# Locating a crystal with a given formation energy among crystals that contain iodine

We search 15 crystals that contain iodine for a formation energy of -1.3065 eV/atom, with a tolerance of 0.0800 eV/atom, calculating one candidate at a time with PBEsol in SIESTA.

Earlier calculations have already provided the volume per atom for all the candidates, which are listed here.

| candidate | volume per atom (Å³) |
|---|---|
| NaSnIBr2 (P4/mmm) | 39.9 |
| Hf2Sn2PI (P4mm) | 22.1 |
| Ta2I (C2/m) | 20.9 |
| Rb4I3F (Pm-3m) | 44.4 |
| CaZrPI (R3m) | 24.6 |
| KICl2 (R-3m) | 31.0 |
| Na3I2Cl (C2/c) | 29.5 |
| CsNaICl (P4/mmm) | 42.1 |
| CaCdAg4I2N2 (I4/mmm) | 19.4 |
| Cu3IO (Pm-3m) | 14.6 |
| La2I3Br3 (P-6) | 33.8 |
| Na2H2IN (Pm) | 16.7 |
| BaSrI2F2 (R-3m) | 30.8 |
| Li4I3Cl (Pm-3m) | 24.1 |
| RbPbI3 (cubic perovskite) | 48.9 |

Previous work on crystals that contain iodine shows that a larger volume per atom mostly comes with a lower formation energy, which gives us a sensible order in which to try the candidates.

First, Cu3IO is calculated, giving a formation energy of -0.0812 eV/atom. Since the value is too high, we try Na3I2Cl, whose volume per atom is larger at 29.5 Å³. The result is -1.6703 eV/atom. A linear estimate from the last two results suggests a volume per atom of about 26.1 Å³. Among those left, CaZrPI is nearest, with 24.6 Å³. Its result is -1.2613 eV/atom. This crystal meets the requirement, so no further candidates need to be checked.